# Searching crystals that contain arsenic for a wanted band gap

We looked for a crystal with a band gap of 1.949 eV, give or take 0.080 eV, among 13 crystals that contain arsenic. Candidates were calculated one by one with HSE06 in VASP. The structures used here come from an earlier relaxation with r2SCAN. The table below gives the known mean atomic mass of each candidate.

| candidate | structure | mean atomic mass (u) |
|---|---|---|
| GaIn3As4 | P3m1 | 89.2 |
| Ga4SbAs3 | Amm2 | 78.2 |
| In2SbAs | P4mm | 106.6 |
| Al5GaAs3P3 | P3m1 | 43.5 |
| ZnBeSi2As4 | I-42m | 53.8 |
| Ga3In2As5 | R3m | 81.3 |
| Mg3Si2GeAs6 | P31m | 54.3 |
| AlB2AsP2 | I-4m2 | 30.9 |
| Mg3AsP | Cmme | 35.8 |
| MgAs2O6 | P-42_1m | 30.0 |
| In5Sb2As3 | C2 | 104.2 |
| In4SbAs3 | Cm | 100.7 |
| WAs2 | C2/m | 111.2 |

Since earlier results for crystals that contain arsenic show a higher mean atomic mass mostly going with a smaller band gap, the search follows that pattern when choosing candidates. A first calculation for AlB2AsP2 gives a band gap of 1.352 eV. The result is below the target, so the next candidate should have a lower mean atomic mass. MgAs2O6, with 30.0 u, comes out at 1.948 eV. That fits, so the search stops with this crystal.